This entry seeks the biaxial strain in the (0001) plane at which TiTaNb2Co8 (R3m) has an in-plane stress of 10.6 GPa. A deviation of 1.0 GPa is accepted. The runs use r2SCAN in VASP. Each run must use one of the settings -3, -1.5, +1.5 and +3 %.

Starting at +3 % gives a value of 12.9 GPa. It is known that more stretching needs more tensile stress. The value reached so far is too high. The next run therefore uses -1.5 %. Its result is -7.9 GPa.

The target lies between the results at -1.5 % and +3 %. The next run is at +1.5 %, between the two. It gives 6.9 GPa. The results for +1.5 % and +3 % straddle 10.6 GPa. The two settings are neighbours, so no setting lies between them. Neither result is close enough. The closest setting is +3 %, with a value of 12.9 GPa. The target would be reached at about +2.4 % on a straight line.